**Search over share of Te replaced by Se for a target band gap in HfTeS (single layer)**

Sought here is the share of Te replaced by Se that gives HfTeS (single layer) a band gap of 0.19 eV within 0.09 eV. The values come from PBEsol in FLEUR. Relaxation of the structures had been done with r2SCAN ahead of these runs. Sampling is restricted to 0, 50, 75 and 100 %, with nothing in between.

A first calculation at 50 % returns 0.43 eV. Since the value is too high and a single run cannot tell the direction, 75 % is tried next, giving 0.52 eV. The last step led away from the target. Reversing to 0 % gives 0.00 eV. Closest to the target of 0.19 eV is 0 %, at 0.00 eV, but it still lies outside the tolerance, as does the other neighbouring setting. The two settings, 0 % and 50 %, bracket the target. A straight line between their results meets it at about 22 %.